## Finding the biaxial strain in the (010) plane that gives TiSi (Cmmm) a chosen volume per atom

Sought: the biaxial strain in the (010) plane at which TiSi (Cmmm) has a volume per atom of 14.111 Å³, within 0.010 Å³. Calculations with AM05 in VASP. Of all settings, only -1.6, -0.8, 0, +0.8 and +1.6 % can be used for runs.

The first run, at −1.6 %, gives 13.842 Å³. The value so far is too low. Since stretching a crystal usually gives it more volume, the next setting is −0.8 %, which gives 13.913 Å³.

A straight line through the last two results points to about +1.43 %. The nearest setting, +1.6 %, gives 14.117 Å³. The search is complete after three runs, as this result lies within tolerance.

Each run above, listed in sequence:

```
strain (%)  volume per atom (Å³)
−1.6                      13.842
−0.8                      13.913
1.6                       14.117
```